## Crystals that contain oxygen screened for band gap

Which of 10 crystals that contain oxygen has a band gap of 4.68 eV within 0.20 eV? Candidates are calculated one after the other with PBE+D3(BJ) in CP2K.

Candidates and their known mean atomic masses:

```
candidate          mean atomic mass (u)
NaTlO2 (R-3m)                     64.84
HgBiO2 (P2_1/m)                  110.39
SrO10 (P4/mcc)                    22.51
Ag4TeSO8 (F222)                   51.37
SiGeSn2O8 (Pm)                    38.84
SiO2 (P1)                         20.03
SnTeO4 (Cmmm)                     51.72
NaLiH8C6N6O8 (P1)                 10.74
Li2ZnGeO4 (C2/m)                  26.99
Li2HIO (Pnma)                     31.56
```

The selection uses a trend from earlier results for crystals that contain oxygen: where the mean atomic mass is higher, the band gap is mostly smaller.

1. The first candidate is Li2ZnGeO4. Its band gap comes out as 2.38 eV.
2. Too low. Moving to a lower mean atomic mass, the next run is NaLiH8C6N6O8 (mean atomic mass 10.74 u), with a result of 4.58 eV.

The crystal therefore matches the target, and no further candidates are needed.